For NiAg5Sn2 (Pmm2), I searched for the strain along [001] under uniaxial stress that brings the volume per atom to 16.70 Å³ ± 0.01 Å³. All runs used LDA in VASP 6.6.1. In this setup, runs are possible only at 0, +0.8, +1.6 and +2.4 %.

I began with a run at 0 %, which gave 16.62 Å³.

So far the result is too low. It is known that stretching a crystal usually gives it more volume. On that basis I continued with +1.6 %, which gave 16.71 Å³.

The result lies within the tolerance of the target, so no further runs are needed.

I estimate by interpolation that exactly 16.70 Å³ is reached at about +1.422 %.